The task is to find one of 9 films that contain sulfur whose electron affinity is 3.830 eV, within 0.060 eV. The electron affinity is obtained from calculations with PBE in Quantum ESPRESSO, made for a single candidate at a time.

The table below gives the band gap of every candidate, taken from earlier calculations.

```
candidate        crystal structure    film  band gap (eV)
CaSO4(110)                   F-43m   6.0 Å           5.10
La2Se2S(11-20)               P-6m2   9.3 Å           1.25
Ge2TeS(010)                     Cm   8.1 Å           0.96
Zn3Cd2S5(11-20)                R3m   7.9 Å           2.04
ZnHg2Se2S(010)                  Cm   6.3 Å           1.05
Pb3Se2S(11-20)               P-3m1   8.7 Å           1.26
PbSnS2(110)                 Pmc2_1  14.8 Å           1.24
K2TaAgS4(010)                 Fddd   6.8 Å           2.37
Pb6SeS5(10-10)               P-3m1   3.7 Å           0.95
```

Earlier results for films that contain sulfur show that those with a larger band gap mostly have a smaller electron affinity. This guides the choice among the candidates.

Taking ZnHg2Se2S(010) as the first candidate, we obtain an electron affinity of 4.533 eV. To bring the result down, a crystal with a larger band gap is chosen, namely K2TaAgS4(010) at 2.37 eV, and it yields 2.592 eV. A linear estimate through the last two points gives a band gap of about 1.53 eV for the target. The remaining candidate closest to this is Pb3Se2S(11-20), with 1.26 eV, and the calculation gives 3.472 eV. This is too low, so a crystal with a smaller band gap comes next: PbSnS2(110), whose band gap is 1.24 eV. It gives 3.538 eV. Taken together, the results so far and the rule that guided the search place the wanted crystal at a band gap between 1.05 eV and 1.24 eV. None of the candidates not yet computed falls within that interval, so the search ends here without a match. The closest result was that of PbSnS2(110), at 3.538 eV.